The target was a band gap of 0.54 eV, within 0.01 eV, for CsSnIBr2 (P4/mmm), to be reached by choosing the strain along [110] under uniaxial stress. The calculations were done with r2SCAN in VASP. The settings open to the runs were limited to -2, -1, 0, +1 and +2 %.

A first run was made at −2 %, giving 0.41 eV. Because the first run had already used an extreme setting and its value was too low, the search could only move in one direction. The next run used 0 %, which gave 0.47 eV.

From the last two runs, a linear estimate placed the target near +2.3 %. The closest setting that could be used was +2 %, where the value was 0.54 eV. The result matched the target of 0.54 eV within the tolerance, and no further runs were made.

The runs described above are collected in the table below, in the order in which they were performed.

```
strain (%)  band gap (eV)
−2                   0.41
0                    0.47
2                    0.54
```